# Finding a target effective hole mass in crystals of four elements

Among 13 crystals of four elements, we look for an effective hole mass of 0.709 mₑ within 0.060 mₑ. Candidates are run one after another, with PBE in SIESTA. Before the calculations, the structures were relaxed with r2SCAN. The table lists the band gap of each candidate from earlier calculations.

<table>
<tr><th>candidate</th><th>structure</th><th>band gap (eV)</th></tr>
<tr><td>ScAlSi2O7</td><td>C2</td><td>4.53</td></tr>
<tr><td>RbScHf2O6</td><td>Amm2</td><td>3.38</td></tr>
<tr><td>ScIn2BN4</td><td>P3m1</td><td>0.78</td></tr>
<tr><td>ZrHfSn2O6</td><td>P4mm</td><td>1.32</td></tr>
<tr><td>SrCaHf2O6</td><td>I-42m</td><td>4.22</td></tr>
<tr><td>YGa2BN4</td><td>P3m1</td><td>1.78</td></tr>
<tr><td>La2Ag2Si3O10</td><td>I4/mmm</td><td>0.96</td></tr>
<tr><td>La2ScAl3O9</td><td>P-3m1</td><td>2.11</td></tr>
<tr><td>SrZrAl2O6</td><td>P4/mmm</td><td>1.71</td></tr>
<tr><td>NaLaZr2O6</td><td>Amm2</td><td>3.34</td></tr>
<tr><td>CaHf2PbO6</td><td>I-42m</td><td>3.41</td></tr>
<tr><td>Sr3Hf2SnO9</td><td>P4/mmm</td><td>2.92</td></tr>
<tr><td>La4LuSc3O12</td><td>P-1</td><td>3.81</td></tr>
</table>

Among crystals of four elements, band gap and effective hole mass mostly rise together: a larger band gap tends to mean a larger effective hole mass. This guides our choice.

We calculate La2ScAl3O9 first and get 0.790 mₑ.

Since the result is too high, the next candidate has a smaller band gap: YGa2BN4, at 1.78 eV, giving 0.748 mₑ.

That is the crystal we were after. The search ends.